The target is a mean nearest-neighbour distance of 2.3727 Å for Al2Ga3P5 (Cm), to within 0.0050 Å. The setting varied is share of P replaced by As, and each run uses LDA in VASP. The data cover the settings 0, 40, 60, 80 and 100 % and no others.

The first run, at 0 %, gives 2.3414 Å.
Too low a value at the very first setting, which lies at one end of the range, leaves settings on one side only. Of these, 60 % is tried next and gives 2.3723 Å.
The search is complete after two runs, since the result lies within the tolerance.